Among 11 crystals of space group R3m, we look for one with an elastic constant C12 of 14.1 GPa, within 3.0 GPa. Each candidate is calculated in turn with SevenNet-0 in SevenNet 0.13.0.

For each candidate, the mean nearest-neighbour distance is already known from previous calculations:

| candidate | mean nearest-neighbour distance (Å) |
|---|---|
| ZrTaSiC | 2.36 |
| AlGa4As4N | 2.32 |
| LiGaSe2 | 2.41 |
| Ga5SbAs2P2 | 2.44 |
| Al2SbAs | 2.52 |
| Al2In2BiAs3 | 2.59 |
| GaAuTeSe | 2.54 |
| In5SbAs2P2 | 2.64 |
| K2Ba3Sr3 | 4.17 |
| Al5SbAs2P2 | 2.43 |
| Ga2In3P5 | 2.46 |

Among crystals of space group R3m, a larger mean nearest-neighbour distance has mostly gone with a lower elastic constant C12 in earlier results, and the search uses this.

Starting with Al2In2BiAs3, we obtain an elastic constant C12 of 33.4 GPa.

The result is above the target. We turn to In5SbAs2P2, whose mean nearest-neighbour distance is larger at 2.64 Å, and obtain 30.5 GPa.

This is too high, so a crystal with a larger mean nearest-neighbour distance is next: K2Ba3Sr3, with 4.17 Å. It gives 13.1 GPa.

The search stops here, since this crystal meets the requirement. It took three runs.